For Rb2Se (antifluorite), the aim is a minimum direct gap of 2.151 eV, within 0.009 eV, and the biaxial strain in the (001) plane needed for it is sought through calculations with PBE in CP2K 2026.2. Runs could be performed at -1.2, 0, +1.2 and +2.4 % and at no other settings.

The first run, at +1.2 %, gives 2.081 eV.

A second run at -1.2 % is needed, because the value is too low and one run does not reveal which way to move. It gives 2.192 eV.

By a linear estimate from the last two runs, the target lies at about -0.3 %. At 0 %, the nearest setting available, the value is 2.147 eV.

Since this is within the tolerance of the target value, the search was complete after three runs.